## Finding the biaxial strain in the (110) plane that sets the strain normal to the plane of Al5CuWMo (P4/mmm)

Which biaxial strain in the (110) plane brings the strain normal to the plane of Al5CuWMo (P4/mmm) to 1.22 %? We accept results within 0.20 %. Each run is done with SevenNet 0.13.0 at the SevenNet-l3i5 level. The list of possible settings is fixed: -3, -1.5, +1.5 and +3 %. Runs at other settings are not possible.

The first run, at +1.5 %, gives -1.09 %. So far the result is too low. From physics, a crystal that is stretched in a plane usually gets thinner across it. The next setting is chosen on the side this points to. -1.5 % gives 1.30 %.

At -1.5 %, the result of 1.30 % is close enough to 1.22 %. We stop here after two runs. Interpolated between the runs, the setting for exactly 1.22 % is about -1.40 %.